**Searching among crystals of space group P3m1 for a chosen band gap**

We seek a crystal with a band gap of 3.03 eV, within 0.10 eV, among 10 crystals of space group P3m1. Each candidate is calculated in turn with BLYP, using Quantum ESPRESSO 7.5. The geometries used here come from an earlier relaxation with r2SCAN.

The candidates and their known mean atomic masses are listed below.

| candidate | mean atomic mass (u) |
|---|---|
| Hf2TaNbN4 | 85.9 |
| Ga5GeSn2 | 82.3 |
| AlGaIn4N6 | 53.3 |
| AlGaIn4P6 | 61.8 |
| Cd2SeS | 84.0 |
| In2AgAu | 133.6 |
| AlGaIn4As6 | 83.8 |
| CdPbSe2 | 119.4 |
| AlGa2N3 | 34.7 |
| GaAlN2 | 31.2 |

For crystals of space group P3m1, the band gap has mostly decreased as the mean atomic mass increased in earlier results. The choice of the next candidate follows this pattern.

The calculation begins with AlGaIn4As6 and yields 0.00 eV. The target lies above this value. The next crystal should have a lower mean atomic mass, and AlGa2N3, at 34.7 u, is chosen. Its result is 2.46 eV. The value falls short of the target, so the search moves to a lower mean atomic mass. The next candidate, GaAlN2, has 31.2 u. It yields 3.02 eV. It meets the target of 3.03 eV within the tolerance. The search ends after three runs.